### Pressure needed for a target lattice parameter c in Sr2NbBiO6 (P4/mmm)

At which pressure does Sr2NbBiO6 (P4/mmm) have a lattice parameter c of 8.291 Å, within 0.020 Å? To be answered by PBE calculations in Quantum ESPRESSO. Runs are available only at 0, 5, 10 and 20 GPa.

First run at 5 GPa gives 8.389 Å.

20 GPa was chosen next because pressure usually shortens the lattice parameters and the value so far is too high. It gives 8.139 Å.

A line through the last two results gives about 10.9 GPa. Nearest setting is 10 GPa, result 8.293 Å.

This is within the tolerance around the target of 8.291 Å, so the search ends here after three runs.